Matching a desired band gap within crystals of two elements

This search goes through 10 crystals of two elements to find a band gap of 7.66 eV within 0.30 eV. The calculations use HSEsol in VASP 6.6.1, one candidate at a time. Before these calculations, the structures were relaxed with PBEsol. The mean atomic mass is available for all candidates and appears in the following table.

```
candidate,structure,mean atomic mass (u)
ZnS,zinc blende,48.72
AgBi2,Cmcm,175.28
HfO2,fluorite,70.16
Mn5Se8,C2/m,69.73
SiO2,P3_221,20.03
ZnTe,NiAs type,96.49
MgS,rock salt,28.18
NaF,rock salt,20.99
ScN,NiAs type,29.48
Sr2Si,Pnma,67.78
```

Earlier results are available for crystals of two elements. They show that the band gap mostly falls as the mean atomic mass rises, so a higher mean atomic mass points to a smaller band gap. This guides the selection.

For MgS, the first candidate, the band gap is 3.76 eV.

This result is too low, so the next candidate should have a lower mean atomic mass. It is SiO2, with a mean atomic mass of 20.03 u, and gives 7.59 eV.

SiO2 meets the target with 7.59 eV after two runs.